Aim: to find the biaxial strain in the (010) plane at which the band gap of Al5In3Sb8 (Cm) reaches 0.36 eV, within 0.03 eV. Method: PBEsol calculations in VASP. Only the settings 0, +1, +2 and +3 % are available for the calculations.

At 0 % the first result is 0.71 eV.
The first run used an end setting of the range and its result was too high, so only settings on one side remain. The next is +2 %, which gives 0.36 eV.
With this result inside the tolerance, the search is concluded.